This search looks for the biaxial strain in the (001) plane that gives Hf2Au (I4/mmm) a minimum optical phonon frequency of 80.11 cm⁻¹, within 0.50 cm⁻¹. Each run is a calculation with PBEsol in the unnamed code. Runs were possible at a fixed set of values, namely -1.5, -0.75, 0, +0.75 and +1.5 %.

At 0 %, the first calculation yields 84.59 cm⁻¹. The result lies above the target. A second run, at +0.75 %, is needed to find the direction. It yields 81.52 cm⁻¹.

The value moved toward the target but did not reach it. The next run, at +1.5 %, goes further. It gives 78.78 cm⁻¹. The target of 80.11 cm⁻¹ sits between two neighbouring settings, +0.75 % and +1.5 %. Both results stay outside the tolerance. So the search ends without a hit. The closest result belongs to +1.5 %: 78.78 cm⁻¹. A straight line between the two points meets the target at about +1.14 %.